GaP (zinc blende): the pressure that gives a chosen minimum direct gap

The minimum direct gap of GaP (zinc blende) should reach 1.963 eV within 0.007 eV. The pressure is varied to find the point. Method: PBEsol, program: VASP. The choice is limited to 0, 0.5, 1 and 1.5 GPa. Runs at other settings are not possible.

The first run is at 0.5 GPa. It gives 1.867 eV. The value lies below the target. A second run at 0 GPa should show the direction. It gives 1.820 eV. Drawing a straight line through the two latest runs points to about 1.52 GPa. So the next run is at 1.5 GPa, which gives 1.960 eV. This is close enough. The search is complete after three runs.